We now seek, among 11 crystals of space group Pm-3, a crystal with a transverse speed of sound of 2.68 km/s, allowing 0.04 km/s. The transverse speed of sound is obtained with PET-OMAD-S in UPET 0.3.1 for one candidate after another. For each candidate, the mean nearest-neighbour distance is already known from previous calculations, and the table below gathers them.

```
candidate  mean nearest-neighbour distance (Å)
Ta6GaPt                                  2.633
Ta6SnSb                                  2.698
Ta6AlPt                                  2.638
Nb6AlAs                                  2.633
Nb6IrSn                                  2.621
V6SiAs                                   2.379
PtIrMo6                                  2.538
TaW7                                     2.599
AgPtMo6                                  2.556
CuPtMo6                                  2.477
GaMo6Bi                                  2.521
```

In earlier results for crystals of space group Pm-3, the crystals whose mean nearest-neighbour distance is larger mostly have a transverse speed of sound that is lower. This trend guides the choice.

First we calculate Ta6GaPt, which gives 2.25 km/s.

Since the value is too low, the next candidate is PtIrMo6, with a smaller mean nearest-neighbour distance of 2.538 Å. Its result is 2.70 km/s.

Since the result is within the tolerance, the search has found its crystal.